This entry determines, by PBEsol calculations in VASP, the biaxial strain in its plane at which ScFeCl6 (single layer) attains a mean nearest-neighbour distance of 2.385 Å within 0.001 Å. For this question I am restricted to runs at -1, 0, +1 and +2 %.

A first calculation at +1 % yields 2.392 Å. I next try -1 %, because the current value is too high and stretching a crystal usually moves its atoms apart. The run gives 2.385 Å. With this value inside the tolerance, the search is complete after two runs.